## Search among crystals of space group R3 that contain oxygen for a given Young's modulus

Task: among 9 crystals of space group R3 that contain oxygen, find one with a Young's modulus of 166.83 GPa (tolerance 3.00 GPa). Method: MACE-MPA-0, in MACE, one candidate per run. For each candidate, the formation energy is already available from earlier calculations:

| candidate | formation energy (eV/atom) |
|---|---|
| LuYScAlO6 | −3.510 |
| Hf2AlCuO6 | −2.913 |
| Ti2GaCuO6 | −2.407 |
| ZnCdGeSnO6 | −1.614 |
| Ca2TiGeO6 | −2.823 |
| Sc3BiO6 | −3.060 |
| ScGaBi2O6 | −2.090 |
| BaScAlB2O7 | −3.057 |
| LaRu2SbO6 | −1.663 |

Earlier results for crystals of space group R3 that contain oxygen show that those with a higher formation energy mostly have a lower Young's modulus. This guides the choice among the candidates.

For LuYScAlO6, the first candidate, the Young's modulus is 200.47 GPa. Since the last result is too high, the next candidate has a higher formation energy: BaScAlB2O7, at −3.057 eV/atom, giving 48.62 GPa. Since the last result is too low, the next candidate has a lower formation energy: Sc3BiO6, at −3.060 eV/atom, giving 167.46 GPa. This meets the target of 166.83 GPa, so the search ends with this crystal.